# Strain along [1-100] under uniaxial stress as a means of setting the effective hole mass of Hf2AgIrSn2 (R3m)

We seek the strain along [1-100] under uniaxial stress at which the effective hole mass of Hf2AgIrSn2 (R3m) equals 0.469 mₑ to within 0.006 mₑ. The calculations use PBE as implemented in CP2K. Relaxation of the crystal structures had been carried out earlier, with LDA. Runs are limited to -1.6, -0.8, 0, +0.8 and +1.6 %, and no intermediate settings are available.

The first run, at 0 %, gives 0.414 mₑ. Because this is below the target and one run cannot show the trend, a second run at +0.8 % is needed. It yields 0.407 mₑ. The last step went the wrong way, so the next run is at −0.8 %, on the other side. It gives 0.466 mₑ. This agrees with the target of 0.469 mₑ within the tolerance, and the search ends after three runs.